**Search for the pressure at which Ti6NbN7 (R-3m) reaches a target lattice parameter c**

This section describes a search for the pressure that brings the lattice parameter c of Ti6NbN7 (R-3m) to 51.68 Å, with a tolerance of 0.03 Å. All runs use PBE in the unnamed code. Runs are restricted to the settings 0, 3, 6 and 9 GPa.

At 3 GPa, a value of 51.86 Å is obtained in the first run.

The next setting is 6 GPa, since the value so far is too high and pressure usually shortens the lattice parameters. The run with 6 GPa returns 51.69 Å.

This is within the tolerance around the target of 51.68 Å, and the search is ended after two runs.